The task is to find, among 12 crystals that contain carbon, one whose formation energy is 0.785 eV/atom to within 0.040 eV/atom. Each candidate is calculated in turn with PET-OMat-S in UPET 0.3.1. Before starting, it helps to look at what is already known. The mean nearest-neighbour distance of each candidate has been calculated before and is given below.

```
candidate   structure  mean nearest-neighbour distance (Å)
Hf2VC3           C2/m                                2.191
Si6PbC7         I-4m2                                1.928
Si2SnC5          P3m1                                1.741
NbAlCN         P4/mmm                                2.184
ZrWC             P3m1                                2.195
TaSi4C5           R3m                                1.922
Hf2TaNb2C5       C2/m                                2.259
TiWC2            R-3m                                2.176
Ga3Pt3BC         Amm2                                2.204
Si5C3           P-43m                                1.998
Si5GeC4            Cm                                1.858
HfNbW2C3          R3m                                2.173
```

For crystals that contain carbon, earlier results give a useful rule: the mean nearest-neighbour distance and the formation energy mostly move in opposite directions, so a larger mean nearest-neighbour distance points to a lower formation energy. We let this guide the search.

The first candidate is TaSi4C5, and its formation energy comes out as -0.112 eV/atom.

That is too low, so we turn to a crystal with a smaller mean nearest-neighbour distance: Si2SnC5, with 1.741 Å. It gives 0.807 eV/atom.

That is within the tolerance, so this crystal is the one we wanted.